**Finding the thickness of a film with (010) faces that gives Hf4CN (Cmmm) its wanted density of states near the Fermi level**

At which thickness of a film with (010) faces does the density of states near the Fermi level of Hf4CN (Cmmm) reach 0.589 states/eV per atom, within 0.020 states/eV per atom? Calculations with PBE in CP2K 2026.2 answer this. A relaxation with PBEsol precedes these calculations and supplies the structures. Only the settings 3.8, 7.5, 11.3 and 15.1 Å are available for a run, and the search stays within them.

The first run, at 3.8 Å, gives 0.921 states/eV per atom.
The search starts at the end of the available range, but the value there is too high. As a result, every remaining candidate lies on one side, and 7.5 Å comes next. It yields 0.814 states/eV per atom.
The last step goes the right way but not far enough, so we move on to 15.1 Å. It gives 0.600 states/eV per atom.
This meets the target of 0.589 states/eV per atom within the tolerance, after three runs in total.